This section asks which biaxial strain in the (001) plane gives NaGa2AgTe4 (I-4) a mean nearest-neighbour distance of 2.725 Å, within 0.001 Å. Each run is a PET-OMat-S calculation in UPET 0.3.1. The choice is restricted to the settings -2.25, -1.5, -0.75 and 0 %, since runs are possible at these values only.

Our first run is at 0 % and gives 2.734 Å. So far the value is too high. Since stretching a crystal usually moves its atoms apart, the next run moves to the side that this points to, with -1.5 %, and gives 2.728 Å. From a linear estimate based on the last two runs, the target lies at about -2.25 %. Running at -2.25 %, the nearest available setting, yields 2.725 Å. This meets the tolerance, and the search ends here, having taken three runs in total.